Using G0W0@PBE in VASP, we determine at which pressure the band gap of ScAl2InO6 (P-3m1) comes to 4.860 eV, within 0.020 eV. Before these calculations, the structures had been relaxed with another method, PBEsol. For this question, results exist at 0, 3, 6 and 9 GPa only.

At 6 GPa, the starting point, the result is 4.983 eV. Too high so far. A second point is needed to see the direction, and the run at 9 GPa gives 5.092 eV. A linear estimate from the last two results puts the target near 2.6 GPa. We run the closest available setting, 3 GPa, and obtain 4.865 eV. Since this lies within the tolerance, the search is finished.